# CuAg2Sn (P2_1/m): adjusting biaxial strain in the (001) plane to reach a wanted in-plane stress

At what biaxial strain in the (001) plane does the in-plane stress of CuAg2Sn (P2_1/m) come to 1.16 GPa, within 0.10 GPa? Calculations with PET-OMat-S in UPET 0.3.1 will settle this. It is worth stating the constraint explicitly: the only settings available for runs are -2.4, -1.2, +1.2 and +2.4 %.

The first run, at +1.2 %, gives 0.59 GPa.
The value so far is too low. Since more stretching needs more tensile stress, the next setting should lie on the side this indicates, and so we take +2.4 %, which gives 1.18 GPa.
With this the target of 1.16 GPa is reached within the tolerance, and the search ends after two runs.
For exactly 1.16 GPa, interpolation between the runs gives a setting of about +2.36 %.